Finding the strain along [0001] under uniaxial stress at which Sr3ReH7 (P6_3/mmc) reaches a set mean nearest-neighbour distance

The aim is the strain along [0001] under uniaxial stress at which the mean nearest-neighbour distance of Sr3ReH7 (P6_3/mmc) comes to 2.0107 Å, within 0.0020 Å. The runs use PBEsol in GPAW 26.7.0. No setting other than -3, -1.5, 0, +1.5 and +3 % can be run.

Starting at -1.5 %, the value is 2.0219 Å. The current value is too high, and stretching a crystal usually moves its atoms apart. This points to -3 % as the next setting. It gives 2.0115 Å. The result lies close enough to 2.0107 Å, within the tolerance, and the search is complete.